## ZrTaCoSi2 (I-4m2): the biaxial strain in the (001) plane required for a given mean nearest-neighbour distance

Calculations with PBE in VASP were used to find the biaxial strain in the (001) plane at which ZrTaCoSi2 (I-4m2) has a mean nearest-neighbour distance of 2.4987 Å, within 0.0004 Å. No runs can be made at settings other than -3, -2, -1 and 0 %.

First, a run at −2 % was made, giving 2.5010 Å.

Because the result so far was too high and stretching a crystal usually moves its atoms apart, −3 % was chosen next. It gave 2.4990 Å.

The target of 2.4987 Å is met within the tolerance, so no further runs were needed.